Setting the strain along [111] under uniaxial stress to reach a chosen volume per atom in NiSi (P2_13)

For NiSi (P2_13), we search for the strain along [111] under uniaxial stress that brings the volume per atom to 11.25 Å³. A result within 0.01 Å³ counts as a match. The method is PBEsol, and the program is VASP. The runs are limited to 0, +1.2, +2.4 and +3.6 %.

At 0 %, the first run gives 11.15 Å³. The value so far is too low. We know that stretching a crystal usually gives it more volume. So the next run used +2.4 %. It gave 11.25 Å³. That is close enough to the target of 11.25 Å³. The search stops here.